ZrHfS4 (P-3m1): the strain along [1-100] under uniaxial stress that gives the wanted band gap

Calculations with PBE+D3(BJ) in GPAW 26.7.0 are used to find the strain along [1-100] under uniaxial stress at which ZrHfS4 (P-3m1) has a band gap of 0.614 eV, to within 0.005 eV. Calculations are available for -2.4, -1.6, -0.8 and 0 % only.

The search is started at 0 %, which gives 0.712 eV. The first run was made at the extreme setting and gave a value that is too high, so only settings on one side remain. The next run, at -1.6 %, gives 0.653 eV.

A straight line through the last two runs reaches the target at about -2.66 %. The nearest available setting, -2.4 %, gives 0.617 eV. With 0.617 eV at -2.4 %, the target is reached, and the search is completed after three runs.